Screening crystals of space group Fm-3m for a given maximum zone-centre phonon frequency without LO shift

This entry searches 13 crystals of space group Fm-3m for one with a maximum zone-centre phonon frequency without LO shift of 777 cm⁻¹, within 20 cm⁻¹. Candidates are calculated one by one with PET-OMAD-S in UPET 0.3.1.

Bulk modulus for each candidate, from earlier calculations:

```
candidate   bulk modulus (GPa)
Sr6ZrO8                   91.3
Sr6SnO8                   89.1
Sr2CuWSe6                 64.9
Ba2HfTiO6                164.8
K2TaPO6                  212.9
Sr6TiO8                   95.8
MgAg6Cl8                  45.6
AgW2O6                   235.3
Cs2NaScF6                 38.2
Ba2SbPS6                  66.8
Li3Zn                     25.1
Cs2InAgCl6                31.8
Sr6HfO8                   92.7
```

Among crystals of space group Fm-3m, those with a higher bulk modulus mostly have a higher maximum zone-centre phonon frequency without LO shift. The search uses this. The search starts with Sr2CuWSe6. The result is 268 cm⁻¹. The result is below the target. K2TaPO6 has a higher bulk modulus (212.9 GPa) and is tried next. It gives 873 cm⁻¹. A straight line through the last two results puts the target at a bulk modulus of about 189.4 GPa. Of the candidates left, Ba2HfTiO6 comes nearest, with 164.8 GPa. It gives 771 cm⁻¹. This crystal meets the target. Done.